Among 8 crystals of space group Immm, I look for one with a Fermi velocity of 5.85 ×10⁵ m/s, within 0.10 ×10⁵ m/s, calculating one candidate at a time with PBEsol in the unnamed plane-wave code.

Here is the volume per atom for each candidate, as known from earlier calculations.

| candidate | volume per atom (Å³) |
|---|---|
| Au2Pt | 16.3 |
| TiMo3 | 15.3 |
| Rh2Ir | 13.7 |
| AlRu3 | 13.3 |
| Fe2Ni | 11.0 |
| HfSi2 | 15.7 |
| PdRh2 | 13.8 |
| MnCu2 | 12.0 |

Earlier results for crystals of space group Immm show that those with a larger volume per atom mostly have a higher Fermi velocity, and I use that to guide the choice.

First comes AlRu3. Its Fermi velocity is 3.24 ×10⁵ m/s. That is too low, so I take a crystal with a larger volume per atom next: Au2Pt, whose volume per atom is 16.3 Å³. It gives 7.82 ×10⁵ m/s. Going by a straight line through the last two results, the target lies near a volume per atom of 15.0 Å³. The closest remaining candidate is TiMo3, at 15.3 Å³, which gives 5.16 ×10⁵ m/s. A linear estimate places the target at a volume per atom near 15.6 Å³. Among the remaining crystals, HfSi2 with 15.7 Å³ is closest. It gives 5.79 ×10⁵ m/s. This lies within the tolerance, so the search ends with this crystal after four runs.